Among 11 films that contain cadmium, I search for a surface energy of 2.17 J/m² within 0.03 J/m², using PBEsol in SIESTA 5.4.2 for one candidate after another.

Earlier calculations provide the mean nearest-neighbour distance for each candidate, as follows.

```
candidate        crystal structure    film  mean nearest-neighbour distance (Å)
CdPdO2(110)                   Pmna   7.0 Å                                2.022
CdO(001)                 rock salt   7.1 Å                                2.341
CdHgS2(11-20)                 P3m1   6.2 Å                                2.490
Cd2TeSe(100)                P4/nmm   4.2 Å                                2.699
CdF2(110)                 fluorite   9.7 Å                                2.298
MgCdTe2(11-20)                 R3m   7.0 Å                                2.780
CdSnTeSe(11-20)                R3m   8.5 Å                                2.754
MgCd2O3(10-10)               P-3m1  11.2 Å                                2.153
MgCdS2(11-20)                 P3m1   6.2 Å                                2.437
LiCd(111)                    Fd-3m   3.8 Å                                2.766
ZnCdPF(11-20)                P-6m2   6.1 Å                                2.294
```

My choice was guided by earlier results for films that contain cadmium. In these, a larger mean nearest-neighbour distance mostly comes with a lower surface energy.

1. I start with CdHgS2(11-20), whose surface energy comes out at 0.40 J/m².
2. Since the value is below the target, I choose MgCd2O3(10-10), whose mean nearest-neighbour distance is smaller at 2.153 Å. Its result is 2.18 J/m².

This is the crystal I was looking for.